Which of the 14 crystals that contain hafnium reaches a maximum zone-centre phonon frequency without LO shift of 394.2 cm⁻¹, within 20.0 cm⁻¹? To answer this, SevenNet-0 calculations in SevenNet are run for one candidate at a time.

Each candidate's mean nearest-neighbour distance, known from earlier calculations, appears in the following table.

| candidate | structure | mean nearest-neighbour distance (Å) |
|---|---|---|
| HfTiW2Si4 | Pm | 2.55 |
| Zr2HfPb3O9 | Cmmm | 2.21 |
| HfTaO4 | P-4m2 | 2.05 |
| KScHf2O6 | P4/mmm | 2.19 |
| HfNiIrSi2 | I-4m2 | 2.44 |
| ZrHfTi2Si4 | Pm | 2.54 |
| HfVMoC2 | R3m | 2.13 |
| HfTiSiGeO8 | I-4m2 | 1.76 |
| HfTi2MoO8 | Cmm2 | 1.98 |
| ZrHf2SnO8 | Amm2 | 2.06 |
| HfTa2C3 | P-3m1 | 2.26 |
| HfGeO3 | cubic perovskite | 2.21 |
| ZrHfN2 | P4/mmm | 2.29 |
| Ba2Hf3PbO9 | P4/mmm | 2.26 |

Among crystals that contain hafnium, a larger mean nearest-neighbour distance has mostly gone with a lower maximum zone-centre phonon frequency without LO shift in earlier results. The choice of candidates follows this trend.

1. Starting with Ba2Hf3PbO9, the calculation gives 736.6 cm⁻¹.
2. The value lies above the target, so the search turns to a larger mean nearest-neighbour distance and takes HfTiW2Si4, at 2.55 Å. This gives 396.5 cm⁻¹.

This meets the target: HfTiW2Si4 gives 396.5 cm⁻¹, after two runs in all.